# Searching films that contain bismuth for a given work function

The workflow calculates the work function of 13 films that contain bismuth, one at a time. It stops when a result lies within 0.03 eV of 3.65 eV. The calculations use PBEsol in VASP 6.6.1. Earlier calculations give the mean nearest-neighbour distance for every candidate. They are listed below.

| candidate | crystal structure | film | mean nearest-neighbour distance (Å) |
|---|---|---|---|
| Mg2Bi(010) | Amm2 | 5.3 Å | 3.0170 |
| MnGaFeBi(100) | Pmn2_1 | 8.2 Å | 2.5039 |
| PbBi(110) | P4/mmm | 4.9 Å | 3.1925 |
| Ni2BiAs(11-20) | P-6m2 | 7.6 Å | 2.4132 |
| Mg3Bi(111) | Cu3Au type | 13.2 Å | 3.1826 |
| BiSb3(11-20) | R3m | 4.4 Å | 2.9121 |
| Bi4Te3(11-20) | R-3m | 11.2 Å | 3.0075 |
| SnBi(100) | I-4m2 | 12.4 Å | 3.1035 |
| LiPd2Bi(110) | Heusler | 6.8 Å | 2.6536 |
| SrHfBiSb(11-20) | R3m | 6.4 Å | 2.9651 |
| ZnInNiBi(11-20) | P3m1 | 8.6 Å | 2.5376 |
| ScBi(110) | rock salt | 8.4 Å | 2.9285 |
| CeBiS2O(100) | P4/nmm | 4.0 Å | 2.4071 |

Earlier results for films that contain bismuth show that those with a larger mean nearest-neighbour distance mostly have a smaller work function. This guides the choice of candidates.

The search starts with Ni2BiAs(11-20). The result is 4.58 eV. Since the value is too high, the next crystal needs a larger mean nearest-neighbour distance. SnBi(100) has a mean nearest-neighbour distance of 3.1035 Å. Its calculated value is 3.98 eV. The value exceeds the target. A crystal with a larger mean nearest-neighbour distance is chosen next: PbBi(110), at 3.1925 Å. It gives 3.55 eV. A straight line through the last two results puts the target at a mean nearest-neighbour distance of about 3.1718 Å. Among the remaining candidates, Mg3Bi(111) comes nearest, at 3.1826 Å. It gives 3.66 eV. This crystal meets the tolerance. The search among candidates is complete.